Locating a target maximum zone-centre phonon frequency without LO shift within a set of crystals of four elements

We sought which of 15 crystals of four elements has a maximum zone-centre phonon frequency without LO shift of 1277 cm⁻¹, within 40 cm⁻¹, calculating the maximum zone-centre phonon frequency without LO shift one candidate at a time with PET-MAD-S 1.6+D3(BJ) in UPET. The table below gives the known mean atomic mass for all candidates.

\begin{tabular}{lr}
\hline
candidate & mean atomic mass (u) \\
\hline
Zn2Cd2SeS3 (R3m) & 66 \\
In3TeSeS (Cm) & 97 \\
NaGaTeS (R3m) & 63 \\
MgZn4Se4S (Imm2) & 63 \\
Ga7InTe3Se5 (P3m1) & 86 \\
Ba2ZrTiO6 (Amm2) & 51 \\
GaCuBr2Cl2 (Cm) & 61 \\
Zn4TeSeS2 (Cm) & 67 \\
CsNa2CuTe2 (P4mm) & 83 \\
AlBiTeSe2 (R3m) & 104 \\
In8Te2Se3S3 (Pm) & 94 \\
SiBPN4 (R3) & 18 \\
AlGa3In3As7 (R3m) & 79 \\
Zn3HgTe2Se2 (Pmm2) & 101 \\
ZnHgAsI (P3m1) & 117 \\
\hline
\end{tabular}

Since earlier results for crystals of four elements show that a higher mean atomic mass mostly goes with a lower maximum zone-centre phonon frequency without LO shift, the candidates are chosen with this in mind. For the first candidate, AlGa3In3As7, the calculation gives 374 cm⁻¹. With the result below the target, we turned to SiBPN4, whose mean atomic mass of 18 u is lower, and found 1397 cm⁻¹. As the result is too high, Ba2ZrTiO6 was taken next because of its higher mean atomic mass, 51 u, and it gives 703 cm⁻¹. The search therefore concludes without finding a suitable crystal. According to the guiding rule and the values obtained so far, the mean atomic mass of the wanted crystal should lie between 18 u and 51 u, but every untried candidate lies outside this window. The nearest value, 1397 cm⁻¹, was found for SiBPN4.